Searching films that contain nickel for a target density of states near the Fermi level

Among 13 films that contain nickel, which one has a density of states near the Fermi level of 1.39 states/eV per atom, to within 0.04 states/eV per atom? Each candidate is calculated in turn with PBEsol, using VASP. The following table gives the mean nearest-neighbour distance for each candidate, as found in earlier calculations.

```
candidate        crystal structure                    film  mean nearest-neighbour distance (Å)
GaNi2Bi(010)                Pmc2_1                  18.0 Å                                 2.43
CdCoNiGe(110)                 P4mm                   4.0 Å                                 2.47
CaNiAgP2(100)                I-4m2                   8.1 Å                                 2.38
NiSi2(110)                fluorite                  11.5 Å                                 2.30
Fe3CoNiPt(110)                P4mm                   5.6 Å                                 2.43
TiNiSi(010)                   Pnma                   3.6 Å                                 2.33
Ti2Ni2SiGe(010)             P2_1/m                   7.3 Å                                 2.36
NiPd(001)                        –  9 Å, Pd at the surface                                 2.49
TiNiSi4(101)                P4/mmm                   9.5 Å                                 2.36
AlCo2Ni(100)                I4/mmm                   7.0 Å                                 2.41
TaNi3(001)                    Pmmn                   9.0 Å                                 2.46
YNi2P2(100)                 I4/mmm                   7.7 Å                                 2.32
NiSi(010)                     Pmmn                  11.5 Å                                 2.31
```

Among films that contain nickel, a larger mean nearest-neighbour distance has mostly gone with a higher density of states near the Fermi level in earlier results. This helps us decide which candidate to try.

1. For NiSi(010), the first candidate, the calculated density of states near the Fermi level is 0.35 states/eV per atom.
2. The result is below the target, so we move to a crystal with a larger mean nearest-neighbour distance. We choose CdCoNiGe(110) (2.47 Å), which gives 1.39 states/eV per atom.

This crystal meets the requirement, so no further candidates need to be checked.